This section seeks the biaxial strain in the (010) plane at which Ga3AlAs4 (Cm) attains a mean nearest-neighbour distance of 2.423 Å, to within 0.002 Å, using GFN1-xTB as implemented in tblite. Calculations are available only at -4.5, -3, -1.5 and 0 %, so the answer can be given only in terms of these settings.

The first setting tried is 0 %, which gives 2.458 Å. The present value is too high. Given that stretching a crystal usually moves its atoms apart, the appropriate step is towards -1.5 %, and the run at that setting returned 2.440 Å. The last two runs, joined by a straight line, suggest that the target lies at about -2.9 %. The next run therefore uses -3 %, the nearest setting available, and gives 2.424 Å. No further calculation is required, as this result already lies within the tolerance.

The runs described above are collected in the table below, in the order in which they were carried out.

| strain (%) | mean nearest-neighbour distance (Å) |
|---|---|
| 0 | 2.458 |
| -1.5 | 2.440 |
| -3 | 2.424 |